Finding a crystal with a target transverse speed of sound among crystals that contain silicon

Using SevenNet 0.13.0 with SevenNet-0, we calculate the transverse speed of sound of 10 crystals that contain silicon one by one until one comes to 1.298 km/s, within 0.070 km/s. The mean atomic masses of the candidates, known in advance, are:

| candidate | structure | mean atomic mass (u) |
|---|---|---|
| TaSiC2 | P6_3mc | 58.26 |
| Hf2TiSi3C6 | P31m | 46.76 |
| CoRuSi2 | P2_1 | 54.04 |
| Si5Sn3 | R3 | 62.07 |
| Ni4Si3Ge | P2_1/m | 48.96 |
| HfTiSiGeO8 | Imm2 | 37.92 |
| SiGeSnO6 | P1 | 35.05 |
| Y2SiGeO7 | Cm | 35.50 |
| Li2HgSiTe4 | I-42m | 94.12 |
| Si5Ge3 | P-43m | 44.79 |

Candidates are chosen using a trend seen in earlier results for crystals that contain silicon. Those with a higher mean atomic mass mostly show a lower transverse speed of sound. We begin with SiGeSnO6, which gives 2.292 km/s. Too high. The next choice is CoRuSi2, whose mean atomic mass of 54.04 u is higher, and its result is 2.710 km/s. With CoRuSi2, the result moved away from the target despite its mean atomic mass. The mean atomic mass is therefore not all that counts, and we continue. To bring the value down, the next candidate has a higher mean atomic mass. This is Li2HgSiTe4 at 94.12 u, giving 1.321 km/s. This crystal falls within the tolerance and is therefore the match. The search took three runs.